The exercise asked at which pressure the density of Co2PtMo (I4/mmm) reached 13.553 g/cm³, within 0.030 g/cm³. Calculations with PBEsol in VASP were used to answer it. The available settings were 0, 2.5, 5, 7.5 and 10 GPa, and no calculations were made between or beyond them.

A first run was made at 0 GPa. It gave 13.477 g/cm³. At this stage the value was too low. It is known that pressure raises the density. The search therefore continued with 5 GPa, and the result was 13.726 g/cm³.

From the last two runs, a linear estimate put the target at about 1.5 GPa. The nearest setting we could use was 2.5 GPa. It gave 13.604 g/cm³. No setting met the target. The results for 0 GPa and 2.5 GPa, two neighbouring settings, bracketed 13.553 g/cm³, but both lay outside the tolerance. The nearest was 2.5 GPa at 13.604 g/cm³, and linear interpolation between them put the target at roughly 1.5 GPa.